**Matching a wanted formation energy among crystals of four elements**

There are 16 crystals of four elements to choose from. We want one with a formation energy of -0.49 eV/atom, give or take 0.10 eV/atom. Each candidate is calculated in turn with MACE-MPA-0 in MACE 0.3.16.

Past calculations have worked out the mean nearest-neighbour distance for each of these crystals. The table below collects them.

| candidate | structure | mean nearest-neighbour distance (Å) |
|---|---|---|
| Ba2HgB2O6 | R-3m | 1.75 |
| MgHgGe2As4 | I-4 | 2.53 |
| AgGeBO4 | I-4 | 1.66 |
| CoNiSi2Ge2 | R-3m | 2.36 |
| HfTa3Se5O3 | Pmm2 | 2.21 |
| La2GaInO6 | R-3 | 2.10 |
| TiSi2GeO8 | P-1 | 1.80 |
| SrAg4SnO4 | C2 | 2.15 |
| HfCdAs2O8 | I-4m2 | 1.81 |
| Lu2Co3Ru3B4 | Cmmm | 2.26 |
| Al2In2As3P | Fmm2 | 2.48 |
| Ni6IrRuSi8 | Pm | 2.31 |
| TiFe2Co2Ni7 | P-4m2 | 2.49 |
| CdAgAsO4 | Cmcm | 1.89 |
| LiGaSiO4 | C2/m | 1.75 |
| SrCu2B2O6 | I4/mcm | 1.60 |

Earlier results for crystals of four elements show a pattern. Those with a larger mean nearest-neighbour distance mostly have a higher formation energy. This guides the choice of the next candidate.

We start with TiFe2Co2Ni7. The result is -0.17 eV/atom. The result is above the target. We turn to a crystal with a smaller mean nearest-neighbour distance: CoNiSi2Ge2, at 2.36 Å. Its result is -0.29 eV/atom. A linear estimate puts the ideal mean nearest-neighbour distance at about 2.14 Å. Among those left, SrAg4SnO4 is nearest with 2.15 Å. It gives -0.99 eV/atom. A straight line through the last two results puts the target at a mean nearest-neighbour distance of about 2.30 Å. Of the crystals left, Ni6IrRuSi8 comes closest, at 2.31 Å. It gives -0.54 eV/atom. This crystal is the one that was sought, and the search stops.